**Screening crystals of space group P2_13 that contain oxygen for a target formation energy**

Among 8 crystals of space group P2_13 that contain oxygen, which one has a formation energy of -0.77 eV/atom, to within 0.08 eV/atom? Candidates are calculated one after the other with PBEsol in Quantum ESPRESSO 7.5. Earlier calculations provide the volume per atom for every candidate, as summarised in the following table.

\begin{tabular}{lr}
\hline
candidate & volume per atom (Å³) \\
\hline
Hg3PClO4 & 16.061 \\
NaBrO3 & 14.985 \\
NaIO3 & 15.679 \\
NaO3F & 12.148 \\
SnSO & 15.714 \\
HfSO & 15.011 \\
NaClO3 & 14.263 \\
ZrSO & 15.247 \\
\hline
\end{tabular}

Previous calculations on crystals of space group P2_13 that contain oxygen show a tendency for the formation energy to be lower when the volume per atom is larger. This tendency informs the choice of the next candidate. For NaIO3, the first crystal considered, the calculation gives -1.02 eV/atom. As the result is too low, a candidate with a smaller volume per atom is taken next. For HfSO (15.011 Å³), the calculation gives -2.68 eV/atom. The outcome for HfSO runs against the rule of thumb, as it moves away from the target. The volume per atom is therefore not a complete guide, and further candidates are considered. Since the result falls short of the target, the next candidate should have a smaller volume per atom. NaO3F, at 12.148 Å³, is selected and yields -0.45 eV/atom. Since the result exceeds the target, the next candidate should have a larger volume per atom. NaClO3, at 14.263 Å³, is selected and yields -0.77 eV/atom. This crystal meets the criterion, and no further candidates need to be examined.